Using GPAW with PBE0@PBE, we change the number of layers for SnS2 (CdI2 type) until its band gap lies within 0.010 eV of 2.996 eV. Geometries come from an earlier relaxation with rVV10. You can run the calculation at 1, 2, 3 and 4 layers, but at no other setting.

The run at 3 layers comes first and returns 2.805 eV.

Since one run cannot tell which way raises the value, the next run is at 2 layers, giving 2.904 eV.

The value moved toward the target without reaching it. Going further, to 1 layer, gives 2.996 eV.

That meets the target 2.996 eV within the tolerance. Search complete after three runs.